Ni5Pd3 (I4/mmm): density as a function of biaxial strain in the (001) plane

Calculations with MACE-MPA-0, performed in MACE 0.3.16, were used to establish at which biaxial strain in the (001) plane the density of Ni5Pd3 (I4/mmm) came to 9.963 g/cm³ within a tolerance of 0.007 g/cm³. Runs were possible only at the following settings: -1, -0.5, 0, +0.5 and +1 %.

The initial setting was 0 %, for which 9.995 g/cm³ was obtained.

The current value was too high, and because stretching a crystal usually lowers its density, the search turned to the side this implied. At +1 % the result was 9.926 g/cm³.

The last two results, joined by a straight line, pointed to roughly +0.46 %. Since +0.5 % was the nearest available setting, the run was made there, giving 9.960 g/cm³.

As this was within the tolerance, the search stopped at that point.